The task is to find the pressure that gives CaSi2 (R-3m) a lattice parameter a of 3.8210 Å, to within 0.0040 Å. The lattice parameter a is calculated with PET-MAD-S 1.6 in UPET. Only the settings 0, 1, 2 and 4 GPa can be computed.

The first run, at 0 GPa, gives 3.8287 Å. The current value is too high. Since pressure usually shortens the lattice parameters, the setting should move accordingly. The next run uses 2 GPa. Its value is 3.7906 Å. The target lies between the results at 0 GPa and 2 GPa. The next run is therefore at 1 GPa, between the two, and gives 3.8091 Å. The search ends without a setting that meets the tolerance. The target of 3.8210 Å is bracketed by the results for 0 GPa and 1 GPa, which are neighbours. Of these, 0 GPa comes closest, with 3.8287 Å. Between the two results, a straight line meets the target near 0.4 GPa.